**Which strain along [100] under uniaxial stress brings NiAg5Sn2 (Pmm2) to the wanted density**

Here is how I looked for the strain along [100] under uniaxial stress that brings the density of NiAg5Sn2 (Pmm2) to 10.38 g/cm³, within 0.01 g/cm³. All runs used LDA in VASP. Only -2, -1, 0, +1 and +2 % are available as settings for these runs.

The run at 0 % came first, with 10.43 g/cm³. With the current value too high, and given that stretching a crystal usually lowers its density, the sensible next step was +2 %. It produced 10.38 g/cm³. With that, the target of 10.38 g/cm³ is met within the tolerance, and the search is done.